Among 10 crystals that contain niobium, one with a Debye temperature of 722 K, within 20 K, is sought. Each candidate gets its own rev-vdW-DF2 calculation in CP2K 2026.2.

Known mean nearest-neighbour distance of the candidates, taken from earlier calculations:

```json
[
  {"candidate": "TaNbW2 (F-43m)", "mean nearest-neighbour distance (Å)": 2.79},
  {"candidate": "NbB2 (P6/mmm)", "mean nearest-neighbour distance (Å)": 2.01},
  {"candidate": "TiNbN2 (P4/mmm)", "mean nearest-neighbour distance (Å)": 2.17},
  {"candidate": "TiNbCN (P4/mmm)", "mean nearest-neighbour distance (Å)": 2.19},
  {"candidate": "NbN (WC type)", "mean nearest-neighbour distance (Å)": 2.24},
  {"candidate": "TaNbN (P4/nmm)", "mean nearest-neighbour distance (Å)": 2.21},
  {"candidate": "NbN (rock salt)", "mean nearest-neighbour distance (Å)": 2.21},
  {"candidate": "ZrNbCN (P4/mmm)", "mean nearest-neighbour distance (Å)": 2.26},
  {"candidate": "NbAs (I4_1md)", "mean nearest-neighbour distance (Å)": 2.64},
  {"candidate": "NbN (I4_1md)", "mean nearest-neighbour distance (Å)": 2.23}
]
```

For crystals that contain niobium, earlier calculations found a lower Debye temperature mostly where the mean nearest-neighbour distance is larger. The next candidate is picked on that basis.

The search begins with TaNbW2, whose Debye temperature is 291 K.

That is below the target, so the next candidate should have a smaller mean nearest-neighbour distance: NbN (WC type), whose mean nearest-neighbour distance is 2.24 Å. It gives 764 K.

A straight line through the last two results puts the target at a mean nearest-neighbour distance of about 2.29 Å. Of those left, ZrNbCN comes nearest (2.26 Å) and gives 713 K.

This is the crystal sought, and the search ends.